The question is at which strain along [001] under uniaxial stress the density of Y2Ga8Co (P4/mmm) reaches 6.61 g/cm³, within 0.01 g/cm³. This can be answered with calculations using MACE-MPA-0 in MACE 0.3.16. Only the following settings can be run: -2, -1, 0, +1 and +2 %.

I started at -1 %, which gives 6.59 g/cm³.

So far the result is too low, and because stretching a crystal usually lowers its density, the search moves to -2 %. That run gives 6.61 g/cm³. That counts as a match for the target, and the search is finished after two runs.